### Finding the pressure that gives TiAlBi2O6 (P4/mmm) a chosen volume per atom

The aim is to find the pressure at which the volume per atom of TiAlBi2O6 (P4/mmm) reaches 11.57 Å³, within 0.03 Å³. Calculations with MACE-MPA-0 in MACE answer this. The search is restricted to 0, 3, 6 and 9 GPa, since runs are possible at these settings alone.

A first calculation is made at 0 GPa. It yields 11.76 Å³.

The last result was too high. The correction follows from the fact that pressure lowers the volume per atom. The next run was made at 3 GPa. This gave 11.56 Å³.

The result meets the target of 11.57 Å³ within the tolerance. No further run is needed, and the search ends after two runs.